Finding a target maximum zone-centre phonon frequency without LO shift among crystals that contain indium

Among 13 crystals that contain indium, one with a maximum zone-centre phonon frequency without LO shift of 314.3 cm⁻¹, within 20.0 cm⁻¹, was sought. Each candidate was calculated in turn with MACE-MPA-0 in MACE 0.3.16.

Earlier calculations had already given the volume per atom for every candidate, as shown in the following table.

| candidate | structure | volume per atom (Å³) |
|---|---|---|
| YGa2InN4 | I-4m2 | 12.147 |
| YInO3 | R3c | 14.121 |
| GaInBi2O6 | R3 | 14.250 |
| Mn2AlGaIn2 | P4mm | 18.036 |
| InFeAgPd | F-43m | 16.816 |
| AlIn5As2P4 | P3m1 | 26.527 |
| Sc2In2BN5 | R3m | 11.101 |
| In3Ni5AgAu7 | Amm2 | 16.548 |
| In2AuSb3 | P-3m1 | 27.506 |
| AlInAsP | Pmn2_1 | 24.796 |
| Mn6InAuC2 | P4/mmm | 12.612 |
| Ta4InTe4Se4 | F-43m | 26.813 |
| Sc5InN6 | Cmmm | 11.700 |

The choice of the next candidate was guided by earlier results for crystals that contain indium: in these, a larger volume per atom was mostly found together with a lower maximum zone-centre phonon frequency without LO shift.

The first candidate was GaInBi2O6, with a maximum zone-centre phonon frequency without LO shift of 547.8 cm⁻¹. The value exceeded the target, so the search moved to a larger volume per atom, taking AlInAsP (24.796 Å³). It gave 409.6 cm⁻¹. This was too high, so a crystal with a larger volume per atom came next: In2AuSb3, with a volume per atom of 27.506 Å³. It gave 119.4 cm⁻¹. A linear estimate from the last two results placed the target near a volume per atom of 25.686 Å³. The closest remaining candidate was AlIn5As2P4, at 26.527 Å³, which gave 398.3 cm⁻¹. Being too high, this pointed to a crystal with a larger volume per atom. The choice was Ta4InTe4Se4, with 26.813 Å³, and it gave 204.4 cm⁻¹. No crystal was found. Over five runs, the computed values, together with the search rule, narrowed the expected volume per atom to the range from 26.527 Å³ to 26.813 Å³. No untried candidate lay in this range. The closest computed value was 398.3 cm⁻¹, for AlIn5As2P4.